# Screening of point defects in crystals that contain copper for a wanted change in volume per atom

Among 12 point defects in crystals that contain copper, one with a change in volume per atom of 1.58 %, within 0.10 %, is sought. The change in volume per atom is calculated for one candidate after another with r2SCAN in the unnamed plane-wave code.

The candidates are listed below together with their distance to the site's neighbours, taken from earlier calculations.

| candidate | crystal structure | defect | mean distance to neighbours (Å) |
|---|---|---|---|
| Ba2CuO3 | Immm | F-doped, cell of 30 atoms | 2.329 |
| AlCuS2 | I-42d | Ge-doped, cell of 32 atoms | 2.415 |
| CuPt | R-3m | Au-doped, cell of 32 atoms | 2.708 |
| Cu2O | Pn-3m | Na-doped, cell of 24 atoms | 2.120 |
| Cu2ZnSnSe4 | I-42m | Y-doped, cell of 32 atoms | 2.706 |
| KCu4S3 | P4/mmm | Y-doped, cell of 32 atoms | 3.560 |
| CaCuO2 | P4/mmm | S-doped, cell of 32 atoms | 2.091 |
| Cu2ZnSnS4 | I-4 | Lu-doped, cell of 32 atoms | 2.531 |
| Cu3AsS4 | I-42m | Sn-doped, cell of 32 atoms | 2.413 |
| Cu | fcc | Ga-doped, cell of 27 atoms | 2.551 |
| HfCu2P2 | P-3m1 | Ta-doped, cell of 30 atoms | 2.612 |
| Al2Cu | I4/mcm | 3.12% Na | 3.004 |

For point defects in crystals that contain copper, a larger distance to the site's neighbours has mostly been found together with a smaller change in volume per atom. The next candidate is chosen on this basis.

The first candidate is Lu-doped Cu2ZnSnS4, for which a change in volume per atom of 0.63 % is obtained. Too low a value is obtained, so the search moves to a smaller distance to the site's neighbours. For F-doped Ba2CuO3, with 2.329 Å, the result is 1.66 %. F-doped Ba2CuO3 meets the target with 1.66 %, after two runs.